Crystals of space group Cm that contain sulfur screened for a target density

Which of 15 crystals of space group Cm that contain sulfur has a density of 7.385 g/cm³, within 0.100 g/cm³? The density is calculated for one candidate at a time, with PBE in Quantum ESPRESSO 7.5.

Each candidate's mean atomic mass is available beforehand and is shown in the table.

<table>
<tr><th>candidate</th><th>mean atomic mass (u)</th></tr>
<tr><td>CuAg2TeS3I</td><td>79</td></tr>
<tr><td>ZnHg2Se2S</td><td>109</td></tr>
<tr><td>Ge2TeS</td><td>76</td></tr>
<tr><td>Ti4SN4O</td><td>30</td></tr>
<tr><td>CuAg2TeS3Cl</td><td>67</td></tr>
<tr><td>La4S5O</td><td>73</td></tr>
<tr><td>Cu4SeSO10</td><td>33</td></tr>
<tr><td>Zn2Cd3Se3S2</td><td>77</td></tr>
<tr><td>CuAg2TeS3Br</td><td>73</td></tr>
<tr><td>Hg2SeS</td><td>128</td></tr>
<tr><td>Cd2SeS</td><td>84</td></tr>
<tr><td>Cu2AuAsSeS3</td><td>72</td></tr>
<tr><td>CdPbS2</td><td>96</td></tr>
<tr><td>Cd12Te2Se9S</td><td>98</td></tr>
<tr><td>CaSiGe2S5</td><td>42</td></tr>
</table>

The choice is guided by earlier results for crystals of space group Cm that contain sulfur, which show that those with a higher mean atomic mass mostly have a higher density. We begin with CuAg2TeS3I, which gives 5.155 g/cm³. The result falls short of the target. The next candidate therefore has a higher mean atomic mass: Hg2SeS (128 u), which gives 7.373 g/cm³. This crystal is therefore the one that was sought, and the search ends here.